A worked example: the band gap of WSeS (single layer) as a function of the strain along the line at right angles to a shortest lattice vector under uniaxial stress

Using PBE0@PBE in GPAW, we will search for the strain along the line at right angles to a shortest lattice vector under uniaxial stress at which the band gap of WSeS (single layer) comes to 2.85 eV, allowing a deviation of 0.01 eV. As a preparation step, all crystal structures were relaxed with PBEsol. Before you choose, check which settings are available. The calculations exist only for 0, +1, +2 and +3 %.

The first calculation, at 0 %, gives 2.90 eV. Because we started at an extreme setting and the result was too high, there is only one direction left to go. Next comes +2 %, which gives 2.80 eV.

A straight line through the last two runs reaches the target at about +1.0 %. The nearest available setting is +1 %, which gives 2.86 eV. That is within the tolerance of the target, so the search is finished.

To keep track of what we did, the next table gathers each run in the order it was made.

```
strain (%)  band gap (eV)
0                    2.90
2                    2.80
1                    2.86
```